Identifying a crystal with a specified minimum direct gap among crystals of space group R3

The aim was to find which of 9 crystals of space group R3 has a minimum direct gap of 5.14 eV, within 0.20 eV. Candidates were calculated one after another using HSE06 in the unnamed code.

The formation energy of each candidate is known from earlier calculations and is listed below.

| candidate | formation energy (eV/atom) |
|---|---|
| Ru4Si3Ge | -0.7506 |
| Mg2TiGeSe6 | -0.8935 |
| Mg2HfGeSe6 | -0.9631 |
| TiZn2GeO6 | -2.0429 |
| Mg2GeSnSe6 | -0.6366 |
| Mg2GeSnO6 | -2.1535 |
| Mg2GeSnS6 | -0.7648 |
| Zn2GeSnO6 | -1.5923 |
| HfZn2SnO6 | -2.1054 |

Among crystals of space group R3, a higher formation energy mostly goes with a smaller minimum direct gap, according to earlier results. We use this to guide the search.

For the first candidate, HfZn2SnO6, the minimum direct gap came out as 4.43 eV. The value was too low. The next candidate, Mg2GeSnO6, has a lower formation energy of -2.1535 eV/atom, and it gave 5.26 eV. It is therefore the crystal that was looked for. The search required two runs.